# Matching a wanted ionisation energy among films with (110) faces

To find which of 10 films with (110) faces reaches an ionisation energy of 5.95 eV, to within 0.10 eV, the candidates go through PBE0@PBE calculations in GPAW one at a time. The structures themselves come from an earlier relaxation with PBEsol.

From earlier calculations, the band gap of each candidate is already known:

| candidate | crystal structure | film | band gap (eV) |
|---|---|---|---|
| SnSiO4(110) | C222_1 | 10.2 Å | 5.0 |
| GaIn2N3(110) | – | 11 Å, Ga at the surface | 1.5 |
| SiTe2(110) | I-42d | 11.1 Å | 2.3 |
| MgSiN2(110) | I-42d | 8.1 Å | 4.6 |
| In5Sb2As3(110) | – | 11 Å, Sb at the surface | 1.6 |
| BaPbTe2(110) | – | 10 Å, Pb at the surface | 1.9 |
| AlP(110) | zinc blende | 17.4 Å | 2.5 |
| C(110) | diamond | 5.0 Å, H-capped | 3.8 |
| CdTe(110) | zinc blende | 20.6 Å | 2.5 |
| K2PtCl6(110) | Fm-3m | 13.7 Å | 3.9 |

Among films with (110) faces, a larger band gap has mostly gone with a higher ionisation energy in earlier results, and the search uses this to pick candidates.

1. The first candidate is In5Sb2As3(110), with an ionisation energy of 5.13 eV.
2. The result is too low. Aiming higher, we pick a candidate with a larger band gap, namely SiTe2(110) with 2.3 eV, and obtain 6.29 eV.
3. The last two results, taken along a straight line, suggest a band gap of about 2.1 eV. Among the remaining candidates, BaPbTe2(110) with 1.9 eV lies closest. Its result is 6.00 eV.

That matches the target of 5.95 eV within the tolerance, so the search ends with this crystal.